**Matching a wanted band gap within crystals of three elements**

This search looks among 12 crystals of three elements for one whose band gap equals 3.0 eV, within 0.1 eV. Candidates are calculated one after the other with LDA in GPAW. The calculations start from structures that were relaxed earlier with r2SCAN. For all candidates, the mean atomic mass is available before the search begins. The values are as follows.

```
candidate         mean atomic mass (u)
In4CO4 (Cmc2_1)                  59.48
YGaN2 (C2/m)                     46.66
CoRu4Mo3 (C2)                    93.88
HfSi5C6 (P3m1)                   32.58
RbIn6Au4 (P-6m2)                142.02
Al3Ga5C6 (Pm)                    35.83
Ga2Se2S (Cm)                     65.89
Hf3GaN2 (Immm)                  105.53
Ga5InP6 (P3m1)                   54.11
Zr3Hf5N8 (P2/m)                  79.89
Ti4Si3Ge (P2/m)                  43.54
TiZnO3 (R-3)                     32.25
```

Among crystals of three elements, a higher mean atomic mass has mostly gone with a smaller band gap in earlier results. This trend guides the choice of candidates.

The first calculation is for HfSi5C6. Its band gap comes out as 1.0 eV.

The last result falls short of the target, so TiZnO3 is calculated next, with a lower mean atomic mass of 32.25 u. It gives 3.0 eV.

With this result inside the tolerance, the crystal is identified, and the workflow stops after two runs.